Setting the volume per atom of Co5Si3Ge2 (C2/m) through the choice of biaxial strain in the (001) plane

The aim is the biaxial strain in the (001) plane that brings the volume per atom of Co5Si3Ge2 (C2/m) to 11.19 Å³, within 0.02 Å³. Calculations with PBEsol in the unnamed code answer this. Calculations are available only at -1.5, -0.75, 0, +0.75 and +1.5 %.

The calculation at +1.5 % comes first and gives 11.22 Å³. The value so far is too high. Since stretching a crystal usually gives it more volume, the next setting is 0 %, which gives 11.08 Å³. The target lies between the results at 0 % and +1.5 %, so the next run is at +0.75 %, between them. It gives 11.14 Å³. Between the neighbouring settings +0.75 % and +1.5 % the result passes the target of 11.19 Å³, yet neither run is within tolerance. The nearest result is 11.22 Å³, from +1.5 %. Interpolating linearly gives about +1.22 % for the target.